Identifying a crystal with the required ionisation energy among films with (001) faces

The aim is to identify which of 13 films with (001) faces has an ionisation energy of 5.253 eV, within 0.100 eV. The ionisation energy is calculated for one candidate at a time, using PBE in GPAW.

The following table gives the band gap of each candidate, taken from previous calculations.

| candidate | crystal structure | film | band gap (eV) |
|---|---|---|---|
| NaCl(001) | rock salt | 14.0 Å | 5.0 |
| PbCO3(001) | Pnma | 8.6 Å | 3.2 |
| Ba2PbO4(001) | I4/mmm | 6.7 Å | 1.5 |
| ZrTiO4(001) | P2_1 | 10.3 Å | 2.7 |
| ScInO3(001) | C2/m | 13.3 Å | 2.6 |
| TiCu4S4(001) | I-42m | 5.3 Å | 0.7 |
| KNaTe(001) | Pnma | 18.7 Å | 1.8 |
| KClO4(001) | Pnma | 3.7 Å | 5.4 |
| ScTaO4(001) | P2/c | 5.1 Å | 2.9 |
| SrS(001) | rock salt | 12.1 Å | 2.6 |
| Bi2Se3(001) | Pnma | 17.1 Å | 1.0 |
| Si(001) | C2/m | 17.4 Å, H-capped | 0.8 |
| Na3AsS4(001) | P-42_1c | 10.8 Å | 1.8 |

For films with (001) faces, previous results indicate that the ionisation energy is mostly higher where the band gap is larger. The next candidate is chosen on this basis. The first calculation is carried out for NaCl(001) and yields an ionisation energy of 6.740 eV. As the result is too high, a candidate with a smaller band gap is taken next. For PbCO3(001) (3.2 eV), the calculation gives 5.939 eV. This is too high, so a crystal with a smaller band gap is chosen next: ScInO3(001), with a band gap of 2.6 eV. It gives 6.397 eV. For ScInO3(001), the value departs from the target rather than approaching it. This indicates that other factors besides the band gap play a role. The search goes on. Since the result exceeds the target, the next candidate should have a smaller band gap. Bi2Se3(001), at 1.0 eV, is selected and yields 5.297 eV. This crystal meets the criterion, and no further candidates need to be examined.